# Setting the volume per atom of Si6GeC (Cm) by biaxial strain in the (100) plane

At what biaxial strain in the (100) plane does the volume per atom of Si6GeC (Cm) reach 17.686 Å³, within 0.040 Å³? Calculations with PBEsol in GPAW 26.7.0 answer this. Only -3.6, -2.4, -1.2 and 0 % are open to calculation.

The first setting tried is 0 %. It yields 17.993 Å³. Current value: too high. Because stretching a crystal usually gives it more volume, we move to −1.2 %. Result: 17.688 Å³. The target is 17.686 Å³, and this result lies within the tolerance. We stop here.